Question: which of 10 silicon-doped crystals that contain arsenic reaches a substitution energy of 1.02 eV, to within 0.06 eV? Candidates are run one after another with PET-OMat-S in UPET.

Earlier calculations give the change in volume per atom of each candidate, listed below.

| candidate | crystal structure | defect | change in volume (%) |
|---|---|---|---|
| CuGe2As3 | Cc | Si-doped, cell of 36 atoms | -0.7 |
| AlGa3As2N2 | P3m1 | Si-doped, cell of 32 atoms | -0.9 |
| InAs | zinc blende | Si-doped, cell of 32 atoms | -1.5 |
| Al2GaAs3 | P3m1 | Si-doped, cell of 48 atoms | -0.1 |
| Ga4AsN3 | P-43m | Si-doped, cell of 32 atoms | -0.7 |
| GaIn3As4 | R3m | Si-doped, cell of 32 atoms | 0.0 |
| Al2InAs3 | P3m1 | Si-doped, cell of 24 atoms | 0.0 |
| Hf3As2S3 | P-62m | Si-doped, cell of 24 atoms | -0.2 |
| SrAuAs | Cmcm | Si-doped, +3% biaxial strain in the (10-10) plane, cell of 24 atoms | -0.5 |
| In3SbAs2 | P3m1 | Si-doped, cell of 24 atoms | -2.5 |

Among silicon-doped crystals that contain arsenic, a larger change in volume per atom has mostly gone with a higher substitution energy in earlier results, and the search uses that as a guide.

A first calculation for Si-doped CuGe2As3 gives a substitution energy of -0.02 eV. That is too low, so next comes a crystal with a larger change in volume per atom: Si-doped GaIn3As4, at 0.0 %. It gives 0.97 eV. So this is the crystal we were looking for.